We want to find, among 10 crystals that contain selenium, one with a density of 5.0 g/cm³, give or take 0.1 g/cm³. Candidates are calculated one after another with rev-vdW-DF2 in VASP 6.6.1.

Below, each candidate is listed with its known mean atomic mass.

| candidate | structure | mean atomic mass (u) |
|---|---|---|
| CdSnSeS | Pm | 85.54 |
| VSe2 | CdI2 type | 69.63 |
| Zr2HfVSe8 | P3m1 | 86.97 |
| Sc2Ge2Se2S3 | P3m1 | 54.37 |
| Ge4Sn4Se7S | P1 | 84.39 |
| TiSn3SeS7 | P3m1 | 58.95 |
| TiSeS | P3m1 | 52.97 |
| Sn3Sb6Te11Se | Cm | 122.35 |
| BeSe | wurtzite | 43.99 |
| Ge2SeS | R-3m | 64.07 |

Among crystals that contain selenium, a higher mean atomic mass has mostly gone with a higher density in earlier results. We use this to choose the next candidate.

Starting with Sn3Sb6Te11Se, the result is 6.3 g/cm³. Too high, then, so we look for a lower mean atomic mass and pick Zr2HfVSe8 (86.97 u). The result is 6.1 g/cm³. This is above the target, so we move to a crystal with a lower mean atomic mass, namely TiSn3SeS7 (58.95 u), which gives 4.3 g/cm³. The linear estimate from the last two results is a mean atomic mass of about 69.85 u. The closest remaining candidate is VSe2, at 69.63 u, which gives 5.9 g/cm³. The last two results, taken on a straight line, reach the target at a mean atomic mass of approximately 63.62 u. The candidate closest to this value is Ge2SeS (64.07 u), for which the result is 5.0 g/cm³. This crystal is the one sought, which ends the search after five runs.